Which biaxial strain in the (0001) plane gives Sc3Al2N5 (R-3m) the wanted mean nearest-neighbour distance

Using VASP with PBE, we vary the biaxial strain in the (0001) plane for Sc3Al2N5 (R-3m) until its mean nearest-neighbour distance comes to 2.1626 Å, within 0.0030 Å. Only the settings -4.5, -3, -1.5 and 0 % can be computed, and the search is restricted to them.

At −3 %, the first result is 2.1271 Å.

So far the result is too low. It is known that stretching a crystal usually moves its atoms apart. This points to 0 % as the next setting, which yields 2.1641 Å.

The result is close enough to 2.1626 Å, and no further runs are needed.

An interpolation between the runs puts the exact value of 2.1626 Å at about −0.12 %.